We determine the pressure at which TiPbTeO2 (I4mm) has a density of states near the Fermi level of 0.20 states/eV per atom. The tolerance is 0.01 states/eV per atom. Calculations use r2SCAN as implemented in the unnamed code. Calculations are available only at 0, 5, 10 and 20 GPa.

We begin with 0 GPa, which gives 0.28 states/eV per atom.
At the edge of the available range, the first setting gives a value above the target. The search is thus restricted to one side. Setting 10 GPa is tried next and yields 0.24 states/eV per atom.
We draw a straight line through the last two results. It reaches the target at about 20.0 GPa. At 20 GPa, the nearest option, we obtain 0.20 states/eV per atom.
The search is complete after three runs, as this result lies within the tolerance.